# Identifying a crystal with the required minimum direct gap from among crystals that contain gallium

The task is to find which of 10 crystals that contain gallium has a minimum direct gap of 0.8 eV, to within 0.1 eV. The minimum direct gap is calculated for one candidate at a time with PBE in CP2K 2026.2. Values of volume per atom from earlier calculations are available for all candidates and are given here.

| candidate | structure | volume per atom (Å³) |
|---|---|---|
| Al4GaAs5 | Imm2 | 23.753 |
| GaBiO3 | I4/mcm | 12.171 |
| GaIn2P3 | Imm2 | 24.684 |
| Al2Ga3InP6 | Cm | 21.834 |
| Ga2O3 | R-3 | 10.684 |
| GaCuPCl | I2_12_12_1 | 21.948 |
| Sc3GaO6 | R3 | 11.472 |
| GaAlAs2 | Pmc2_1 | 23.842 |
| AlGaO3 | Cm | 10.347 |
| Ga2InN3 | I-4m2 | 13.273 |

In crystals that contain gallium, earlier calculations show the minimum direct gap tending to be smaller when the volume per atom is larger. Candidates are chosen with this in mind. The first calculation, for Sc3GaO6, yields 4.3 eV. Since the value is too high, the search moves to a larger volume per atom and takes GaIn2P3 (24.684 Å³), which yields 0.6 eV. The straight line through the two latest results meets the target at a volume per atom of about 23.970 Å³. Among the remaining crystals GaAlAs2, with 23.842 Å³, is closest, and its result is 0.8 eV. This is the crystal sought, and the search ends after three runs.